We want the pressure at which ZrSi2O6 (C222) has a change in volume per atom of -1.6 %, give or take 0.2 %. The runs below use PBEsol in GPAW. The choice is limited to 1.5, 3, 4.5 and 6 GPa, so any answer has to be one of those.

A first calculation at 3 GPa comes out at -2.9 %.

This falls short of the target. To find out which way to move, the next run is at 4.5 GPa, and it comes out at -4.4 %.

Drawing a straight line through the last two points puts the target near 1.7 GPa. The closest setting I can use is 1.5 GPa, and it gives -1.5 %.

The result is within the tolerance around the target, which ends the search after three runs.